**Search for the biaxial strain in the (010) plane that gives Al4Sb3As (Cm) a target volume per atom**

For Al4Sb3As (Cm), the biaxial strain in the (010) plane is varied until the volume per atom equals 28.584 Å³ within 0.060 Å³. All runs use PBE in SIESTA 5.4.2. Runs can be performed at the following settings only: -1.5, -0.75, 0, +0.75 and +1.5 %.

At -1.5 %, the first result is 28.177 Å³.

So far the result is too low. It is known that stretching a crystal usually gives it more volume. The next setting was therefore -0.75 %, which gave 28.469 Å³.

Progress was made in the right direction, but more is needed. A run at 0 % gives 28.769 Å³.

No available setting satisfies the tolerance. -0.75 % and 0 % are neighbours whose results enclose 28.584 Å³, but neither is close enough. -0.75 % is the closest, with 28.469 Å³. Linear interpolation between them gives about -0.46 %.